Screening crystals that contain tin by formation energy

The aim is to find, among 17 crystals that contain tin, one with a formation energy of -2.2260 eV/atom, give or take 0.1000 eV/atom. Candidates are calculated one by one with PBE in Quantum ESPRESSO 7.5.

Here is the volume per atom for each candidate, taken from earlier calculations.

```
candidate                  volume per atom (Å³)
Sn6Te3Se2S (C2/m)                         29.64
GeSn2Pb3 (P3m1)                           38.20
BaSnO3 (cubic perovskite)                 14.63
Si6GeSnO16 (Fmmm)                          8.79
Rb2SnCl6 (Fm-3m)                          31.63
SiGe2Sn3O12 (P2)                          16.95
HfSiGe3SnAs8 (Pm)                         27.12
TiSnO4 (I-4m2)                            13.05
SiSn (wurtzite)                           27.78
Si7Sn (P-43m)                             22.06
Si3SnO8 (P-4)                             16.69
KSnI3 (cubic perovskite)                  49.24
CoCuSn2 (Pnnm)                            18.02
Cd2CuSnO4 (Pmm2)                          15.09
GeSnSe2 (Cmc2_1)                          26.48
SnPbBiP (R3m)                             34.97
Mn3Cu3Sn2 (P-6m2)                         14.67
```

Among crystals that contain tin, a larger volume per atom has mostly gone with a higher formation energy in earlier results. That is used here to pick candidates. Candidate one is Rb2SnCl6, and it gives -1.5314 eV/atom. The result is above the target. Moving to a smaller volume per atom, we try GeSnSe2 (26.48 Å³), which gives -0.3191 eV/atom. Against the rule of thumb, GeSnSe2 took the result further from the target. Clearly volume per atom is not the whole story, and we continue. Since the value is too high, we choose Si6GeSnO16, with a smaller volume per atom of 8.79 Å³, and obtain -2.2327 eV/atom. The candidate Si6GeSnO16 meets the target with -2.2327 eV/atom, after three runs.